# Searching among crystals of three elements for a given longitudinal speed of sound

With r2SCAN in the unnamed plane-wave code, the longitudinal speed of sound of 15 crystals of three elements is calculated in turn to find one within 0.100 km/s of 5.552 km/s. For all candidates the mean atomic mass is known beforehand:

```
candidate	structure	mean atomic mass (u)
TiNbAl2	P4/mmm	49
HfMo3N4	P-6m2	65
Hf3AlC2	P6_3/mmc	98
Mo2AlC	P-6m2	58
NbAlC2	P3m1	36
Ga3As2P	P3m1	65
CoPtH6	R-3	33
CsSnI3	cubic perovskite	126
YB2C2	P4/mbm	27
KGeSb	P6_3mc	78
VNi4Mo	Pmmn	64
TiAl2Pt	Heusler	74
Zr2AlC	P6_3/mmc	55
TiTaCu2	Pmmm	89
CsCrS2	R-3m	62
```

For crystals of three elements, earlier results link a higher mean atomic mass to lower values of longitudinal speed of sound in most cases, which guides the choice of candidate.

Calculated first, TiTaCu2 gives 4.772 km/s.

That is too low, so a crystal with a lower mean atomic mass comes next: KGeSb, with 78 u. It gives 3.657 km/s.

Against the rule of thumb, KGeSb moved the result away from the target. The mean atomic mass alone does not decide, and the search continues. A result below the target was obtained, so Zr2AlC was selected, having a lower mean atomic mass of 55 u. The calculation gave 7.046 km/s.

This is above the target. A candidate with a higher mean atomic mass should help, and HfMo3N4 has one, at 65 u. Its result is 7.085 km/s.

The step to HfMo3N4 went away from the target despite the rule of thumb. Since the mean atomic mass is not all that counts, the search goes on. Since the value is too high, we move to a higher mean atomic mass. The candidate is TiAl2Pt (74 u), which gives 5.510 km/s.

After five runs, TiAl2Pt reaches the target with 5.510 km/s.